Search for a minimum direct gap target among crystals that contain barium

Problem: which of 14 crystals that contain barium has a minimum direct gap of 3.94 eV within 0.10 eV? The minimum direct gap is calculated one candidate at a time with OFR2 in VASP. Values of mean atomic mass, already known for all candidates, are as follows.

| candidate | mean atomic mass (u) |
|---|---|
| Ba2TaAlO6 (Fm-3m) | 57.9 |
| Ba2ScAl3O8 (P3) | 37.8 |
| BaTiO3 (R3m) | 46.6 |
| Ba5Se4S (Immm) | 103.5 |
| BaW2Se6 (C2/m) | 108.8 |
| Ba2TiSnO6 (Fm-3m) | 53.7 |
| Ba2HfTiO6 (Fm-3m) | 59.7 |
| BaW2O6 (C2/m) | 66.8 |
| Ba2TaAsO6 (Fm-3m) | 62.7 |
| Ba2ScTaO6 (Fm-3m) | 59.7 |
| Ba2TaBiO6 (C2/m) | 76.1 |
| Ba2ZrTiO6 (Fm-3m) | 51.0 |
| Ba2Al3InO8 (P3) | 42.7 |
| Ba2Al3GaO8 (P3) | 39.5 |

For crystals that contain barium, earlier results indicate that the minimum direct gap is mostly smaller where the mean atomic mass is higher. The search uses this as a guide. The first run, on Ba2ZrTiO6, yields 2.49 eV. Too low. Next: Ba2ScAl3O8, with a lower mean atomic mass (37.8 u). Result: 3.88 eV. This is the crystal sought. The search is complete after two runs.